Searching crystals of space group R3m for a given Young's modulus

Task: among 15 crystals of space group R3m, identify one whose Young's modulus is 234.8 GPa to within 8.0 GPa. The Young's modulus is obtained with MACE-MPA-0+D3(BJ) calculations in MACE, one crystal at a time. From earlier calculations, the mean nearest-neighbour distances of the candidates are as follows.

```
candidate,mean nearest-neighbour distance (Å)
In8SeS7,2.542
MgZn3CdTe5,2.685
MgZn3CdSe5,2.490
CaZnO2,2.051
Y2AlInN4,2.279
AgBiPI,2.814
ZnCdSeS,2.414
ZnSiN2,1.781
Al6GaP7,2.355
GaIn4As5,2.595
Al5SbAs4,2.465
Mg5Zn3Se8,2.674
Sb3AsTe5S,2.920
Cd3Hg2SeS4,2.557
MgZn4Te5,2.662
```

We are guided by earlier results for crystals of space group R3m: where the mean nearest-neighbour distance is larger, the Young's modulus is mostly lower.

Starting with Sb3AsTe5S, the calculated Young's modulus is 47.9 GPa.

Too low. We therefore take CaZnO2, whose mean nearest-neighbour distance is smaller (2.051 Å), and obtain 55.2 GPa.

Too low, so ZnSiN2 is tried next, with its smaller mean nearest-neighbour distance of 1.781 Å. Result: 229.6 GPa.

That is close enough to the target, so this crystal is the answer.